Picking a crystal from crystals that contain aluminium by its minimum direct gap

Among 14 crystals that contain aluminium, the search looks for one whose minimum direct gap comes to 2.3 eV, give or take 0.2 eV, calculating candidates one by one with HSE06@PBE in GPAW. All values refer to crystal structures that were relaxed beforehand with LDA.

The mean atomic mass of all candidates is already available and is shown below.

\begin{tabular}{lrr}
\hline
candidate & structure & mean atomic mass (u) \\
\hline
AlN & zinc blende & 20 \\
Ga3AlN4 & P3m1 & 37 \\
AlGa4As5 & Cm & 68 \\
GaAlSb2 & Cm & 85 \\
Al5InN6 & R3 & 28 \\
AlGa2In3P6 & Cm & 58 \\
Sr2NbAlO6 & P4/mmm & 39 \\
Al6Sb2As3P & Pmm2 & 55 \\
Al2AsP & Pmn2\_1 & 40 \\
Al2In2As3P & Pm & 67 \\
Al2GaInO6 & R3 & 33 \\
Al2O3 & C2/m & 20 \\
AlGaO3 & R3c & 29 \\
AlGa3P4 & Cm & 45 \\
\hline
\end{tabular}

For crystals that contain aluminium, previous calculations show that those with a higher mean atomic mass usually have a smaller minimum direct gap, and the search makes use of this trend. For AlGaO3, the first crystal tried, the result is 6.1 eV. Being too high, the result points towards a higher mean atomic mass, so Al2In2As3P is tried next. Its mean atomic mass is 67 u, and it yields 1.6 eV. A straight line through the last two results puts the target at a mean atomic mass of about 61 u. Of the crystals left, AlGa2In3P6 comes closest with 58 u, and it gives 2.0 eV. Drawing a straight line through the two latest results suggests a mean atomic mass of roughly 51 u. The nearest remaining candidate is Al6Sb2As3P, at 55 u, which yields 1.5 eV. Contrary to the rule of thumb, Al6Sb2As3P lands further from the target, a reminder that the mean atomic mass does not tell the whole story. The search continues from here. Being too low, the result points towards a lower mean atomic mass, so AlGa3P4 is tried next. Its mean atomic mass is 45 u, and it yields 2.3 eV. This result is close enough to the target of 2.3 eV, which makes this crystal the one sought.